This entry records a search among 10 crystals of three elements for a maximum zone-centre phonon frequency without LO shift of 731.3 cm⁻¹, within 20.0 cm⁻¹. I run PBEsol+U in SIESTA 5.4.2 for one candidate at a time.

Earlier calculations give the following volume per atom for the candidates:

\begin{tabular}{lr}
\hline
candidate & volume per atom (Å³) \\
\hline
Cu2PbO2 (I4\_1/amd) & 14.6 \\
Li2MnO2 (P-3m1) & 9.3 \\
NaCoF4 (Cmmm) & 12.8 \\
InCuSe2 (P6\_3/mmc) & 26.2 \\
KNiF3 (cubic perovskite) & 12.8 \\
MgTiO3 (R3m) & 11.7 \\
TiSiO4 (Cmmm) & 9.2 \\
SnSiO4 (Cmmm) & 10.1 \\
TaSbO5 (Pmmm) & 14.1 \\
CuInS2 (P6\_3/mmc) & 22.6 \\
\hline
\end{tabular}

I rely on a trend seen in earlier results for crystals of three elements: those with a larger volume per atom mostly have a lower maximum zone-centre phonon frequency without LO shift.

I start with NaCoF4, which gives 584.4 cm⁻¹. To bring the value up I go to a smaller volume per atom: TiSiO4 at 9.2 Å³ gives 854.5 cm⁻¹. The last two results define a straight line that reaches the target at a volume per atom of about 10.8 Å³. Of the candidates not yet calculated, SnSiO4 (10.1 Å³) is closest, and its result is 826.6 cm⁻¹. To bring the value down I go to a larger volume per atom: MgTiO3 at 11.7 Å³ gives 703.7 cm⁻¹. The search did not reach 731.3 cm⁻¹. Based on what I have computed and on the rule behind the search, the volume per atom should be somewhere between 10.1 Å³ and 11.7 Å³. None of the untested candidates lies in that range. My closest result is 703.7 cm⁻¹, which I obtained for MgTiO3.